### Search over thickness of a film with (110) faces for a target band gap in AlP (zinc blende)

Goal: a band gap of 0.976 eV (within 0.010 eV) for AlP (zinc blende), reached by changing the thickness of a film with (110) faces. Calculations were done with PBEsol in PySCF 2.15.1. The structures used here had been relaxed beforehand with PBE. The possible settings were 5.8, 9.7, 13.6 and 17.5 Å, and runs were restricted to these.

The first run, at 9.7 Å, gave 0.944 eV.

The value was below the target. Since the direction was not yet known, we tried 5.8 Å next and got 0.315 eV.

The step had gone in the wrong direction, so we tried 17.5 Å on the other side. The result was 1.072 eV.

The results at 9.7 Å and 17.5 Å bracketed the target. A run at 13.6 Å, in between, gave 0.974 eV.

The value was within the tolerance, so we stopped after four runs.

Below, the runs described so far are listed in the order they were carried out.

```
thickness (Å)  band gap (eV)
9.7                    0.944
5.8                    0.315
17.5                   1.072
13.6                   0.974
```